At which pressure does the volume per atom of Si7Ge2Sn7 (P3m1) come to 26.084 Å³, within 0.070 Å³? Calculations with r2SCAN in VASP answer this. No values are stored for settings other than 0, 1, 2, 3 and 4 GPa.

At 4 GPa, the starting run gives 25.000 Å³. The value so far is too low. Since pressure lowers the volume per atom, the next run uses 3 GPa, which gives 25.327 Å³.

A linear estimate from the previous two runs gives about 0.7 GPa. Next comes 1 GPa, the nearest available setting, with 26.061 Å³. With the target of 26.084 Å³ met within the tolerance, the search ends.